## Data on HfO2 (Pca2_1): share of Hf replaced by Zr and the resulting volume per atom

The aim is to find the share of Hf replaced by Zr at which the volume per atom of HfO2 (Pca2_1) reaches 11.10 Å³, to within 0.02 Å³. The volume per atom is calculated with PBEsol in VASP. Calculations are available only at the following settings: 0, 25, 50, 75 and 100 %.

The first setting tried is 25 %, and the value there is 10.97 Å³.

Too low so far. To find out which way to move, a second run is made at 0 %, and it yields 10.88 Å³.

A straight line through the last two runs reaches the target at about 61 %. The nearest available setting is 50 %, which gives 11.06 Å³.

Continuing in the same direction, the next run is made at 75 %, and gives 11.15 Å³.

Here the search finishes with no setting inside the tolerance. The results for 50 % and 75 %, which sit next to each other among the available settings, bracket the target of 11.10 Å³. The nearest result is that of 50 %, 11.06 Å³, and a linear estimate puts the target at about 61 %.